**LiCoO2 (R-3m): lattice thermal conductivity at 300 K as a function of biaxial strain in the (10-10) plane**

Calculations with PBEsol, performed in Quantum ESPRESSO 7.5, were used to establish at which biaxial strain in the (10-10) plane the lattice thermal conductivity at 300 K of LiCoO2 (R-3m) came to 30.84 W/(m K) within a tolerance of 0.50 W/(m K). No settings other than -3, -2, -1 and 0 % could be used for the runs.

Starting at 0 %, the calculation gave a value of 27.80 W/(m K). Since the first run already lay at an end of the range and fell below the target, the remaining choices lay on a single side. The search moved to -1 %, where the result was 30.75 W/(m K). This value satisfied the tolerance set for the target, and the search finished after two runs in total.